We look for the share of In replaced by Ga at which AlIn3P4 (I-42m) has a lattice parameter c of 22.37 Å, within 0.06 Å, using PBE in SIESTA. Keep in mind that runs can be done only at 0, 16.7, 66.7, 83.3 and 100 %.

At 66.7 %, the first result is 22.54 Å.

Too high so far, and with one point the direction is unknown. The run at 83.3 % gives 22.36 Å.

This meets the target of 22.37 Å within the tolerance, so no further runs are needed. In total the search took two runs.

Interpolation between the runs gives about 82.4 % for exactly 22.37 Å.